Goal of this search: a density of 15.75 g/cm³ for FePt (P4/mmm), with a tolerance of 0.02 g/cm³. The setting varied is biaxial strain in the (001) plane. Calculations use PBEsol in Quantum ESPRESSO 7.5. Each run must use one of the listed settings. These are -0.8, 0, +0.8 and +1.6 %.

At 0 %, the first run gives 15.63 g/cm³. Our value is too low. Because stretching a crystal usually lowers its density, the search moves toward −0.8 %. That run gives 15.76 g/cm³. The result matches 15.75 g/cm³ within the tolerance. We stop here.